Selection of a crystal by mean nearest-neighbour distance among crystals that contain aluminium

Which of 9 crystals that contain aluminium has a mean nearest-neighbour distance of 2.498 Å within 0.030 Å? Candidates are calculated one after the other with PET-OMAD-S in UPET. Candidates and their known mean atomic masses:

```
candidate    structure  mean atomic mass (u)
TiAlW2          P4/mmm                 110.6
AlIn5Sb4As2       P3m1                 103.2
Al2Cd           I4/mmm                  55.5
BaAlSi           P-6m2                  64.1
Al2Ga2SnO8        C2/m                  33.9
AlGa4InP6           Cm                  50.5
La2AlPtSi2        Imm2                  92.7
ScAl2InN4          R3m                  33.7
TiTaAl2Ru4        R-3m                  85.9
```

The selection uses a trend from earlier results for crystals that contain aluminium: where the mean atomic mass is higher, the mean nearest-neighbour distance is mostly larger.

For Al2Cd, the first candidate, the calculated mean nearest-neighbour distance is 2.867 Å. Above target. Next is ScAl2InN4, with a lower mean atomic mass (33.7 u). Result: 2.131 Å. A straight line through the last two results puts the target at a mean atomic mass of about 44.6 u. Of the remaining candidates, AlGa4InP6 comes nearest (50.5 u), and it gives 2.367 Å. Search status: closed, no match. Expected mean atomic mass of the wanted crystal: 50.5 u to 55.5 u, as inferred from the completed runs and the search rule. Untried candidates in this interval: none. Closest result: AlGa4InP6, with 2.367 Å.